At which biaxial strain in the (001) plane does the in-plane stress of Al2WMo (C2/m) come to -8.47 GPa, within 0.80 GPa? Calculations with r2SCAN, performed in GPAW 26.7.0, are used to answer this. Only the following settings can be evaluated: -2, -1, +1 and +2 %.

An initial run is made at -1 % and gives -4.25 GPa.
At this stage the result is too high. It is known that more stretching needs more tensile stress. The search therefore moves to -2 %, where the value is -8.85 GPa.
This is within the tolerance of the target, and the search ends.
If interpolated between the runs, exactly -8.47 GPa would correspond to approximately -1.92 %.